**A target volume per atom among crystals of space group P-3m1**

Which of 9 crystals of space group P-3m1 has a volume per atom of 14.56 Å³, within 0.60 Å³? The volume per atom is calculated with PBEsol in VASP, one candidate at a time.

The table below gives the mean atomic mass of each candidate, known in advance.

```
candidate   mean atomic mass (u)
Nb3P2C                     58.78
Ti4BS2N                    35.05
AlInCu2O4                  41.61
Ba3Hf2SnO9                 68.78
NbMoN2                     54.22
Cd2SnTeSe2                104.85
Li2TiN2                    17.95
Sc2C                       33.97
EuMg2Bi2                  123.71
```

Earlier results for crystals of space group P-3m1 show that those with a higher mean atomic mass mostly have a larger volume per atom. This guides the choice of the next candidate.

The first candidate is Li2TiN2. Its volume per atom comes out as 8.68 Å³. That is too low, so the next candidate has a higher mean atomic mass: AlInCu2O4, with 41.61 u. It gives 11.76 Å³. The last two results, on a straight line, point to a mean atomic mass of about 63.12 u. Among those left, Nb3P2C is closest with 58.78 u. Its result is 14.23 Å³. This is the crystal the search was aiming for.